At which biaxial strain in the (100) plane does the density of Ti2NbRu4Mo (Pmmm) reach 9.70 g/cm³, within 0.02 g/cm³? Calculations with PET-MAD-S 1.6 in UPET are used to find out. Runs can be performed at -3.6, -2.4, -1.2 and 0 % and at no other settings.

Run one is made at 0 % and gives 9.56 g/cm³.

The value so far is too low. Since stretching a crystal usually lowers its density, the next setting is −1.2 %. It gives 9.69 g/cm³.

The search ends here, after two runs. The result is within the tolerance.